## Which share of Al replaced by Ga yields the wanted formation energy in Hf4ZnAl6Ag (C2/m)

The goal is the share of Al replaced by Ga at which Hf4ZnAl6Ag (C2/m) has a formation energy of −0.3965 eV/atom, to within 0.0010 eV/atom. Each run uses PBEsol in GPAW. Runs are possible only at 0, 33.3, 66.7, 83.3 and 100 %.

We start at 83.3 % and get −0.3994 eV/atom. That is too low. One run does not show which way to go, so we try 100 %. This gives −0.3929 eV/atom. No setting meets the target of −0.3965 eV/atom. The neighbouring settings 83.3 % and 100 % bracket it, but neither result is within the tolerance. The closer one is 83.3 %, with −0.3994 eV/atom. A straight line between the two results reaches −0.3965 eV/atom at about 91 %.